### Finding a wanted longitudinal speed of sound among crystals that contain silicon

Aim: among 12 crystals that contain silicon, find one with a longitudinal speed of sound of 7.788 km/s, within 0.100 km/s. Candidates are calculated one by one with PBEsol in the unnamed plane-wave code. The table gives the known mean atomic mass for every candidate.

| candidate | mean atomic mass (u) |
|---|---|
| ZrPtRuSi2 (I-4m2) | 88.71 |
| NiSi (Pnma) | 43.39 |
| Co4SiGe3 (R3) | 60.21 |
| TiTa2Si6 (C222) | 64.25 |
| Ru2SiGe (P4/mmm) | 75.71 |
| Si14SnC (P-42m) | 32.74 |
| PtSi (Pnma) | 111.58 |
| SiC (NiAs type) | 20.05 |
| SiGe2SnO8 (C2) | 35.00 |
| ZnAlGaSiAs4 (I-4) | 61.23 |
| TaSiC2 (P6_3mc) | 58.26 |
| Nb2CoSi2 (Immm) | 60.18 |

Among crystals that contain silicon, those whose mean atomic mass is higher have mostly shown a lower longitudinal speed of sound in earlier results. The search uses this as a guide. ZnAlGaSiAs4 comes first. Its longitudinal speed of sound is 5.300 km/s. The result is too low. Next comes Si14SnC, whose mean atomic mass is lower (32.74 u). It gives 7.813 km/s. That matches the target of 7.788 km/s, so this is the crystal sought, found after two runs.